This section identifies a crystal among 13 crystals of space group Cm that contain sulfur whose mean nearest-neighbour distance equals 2.6211 Å within 0.0100 Å. Each candidate is calculated in turn with SevenNet-0 in SevenNet 0.13.0. The table below lists the mean atomic mass, which we know in advance for all candidates.

```
candidate,mean atomic mass (u)
Cd3Se2S,87.87
Zn4TeS3,60.66
Zn5CdSe3S3,64.37
Ge2Sb2Se2S3,71.43
Sn4Te3SeS4,88.74
Cd5Se2S3,81.62
AlGaW2S8,60.07
Cd5HgTe5S,119.39
Zn2TeS,72.60
Zn5Se2S3,58.10
Hg5Se2S3,125.71
Ag4GeCS6,59.04
Cd7HgS8,77.75
```

For crystals of space group Cm that contain sulfur, a higher mean atomic mass mostly goes with a larger mean nearest-neighbour distance in earlier results. We use this trend to choose the next candidate.

We start with Zn5CdSe3S3 and obtain a mean nearest-neighbour distance of 2.4090 Å.

This is too low, so we turn to a crystal with a higher mean atomic mass: Sn4Te3SeS4, with a mean atomic mass of 88.74 u, gives 2.6950 Å.

A linear estimate from the last two results places the target near a mean atomic mass of 82.44 u. The nearest remaining candidate, Cd5Se2S3 with 81.62 u, yields 2.5972 Å.

From a straight line through the two most recent results, the target corresponds to a mean atomic mass of about 83.36 u. The closest remaining crystal is Cd3Se2S (87.87 u), with a result of 2.6203 Å.

This makes it the crystal sought, and the search stops here.